This part of the report searches for the pressure that gives AlBAs2 (R3m) a lattice parameter a of 3.5392 Å, within 0.0100 Å, based on calculations with PBEsol in VASP. Only the settings 0, 5, 10, 15 and 20 GPa were available for the runs.

Starting at 0 GPa, the calculation returns 3.6781 Å. Physics gives a clear hint here: pressure usually shortens the lattice parameters. With the value too high, the next setting to try was 10 GPa, and it produced 3.5460 Å. That is within the tolerance, so this run concluded the search.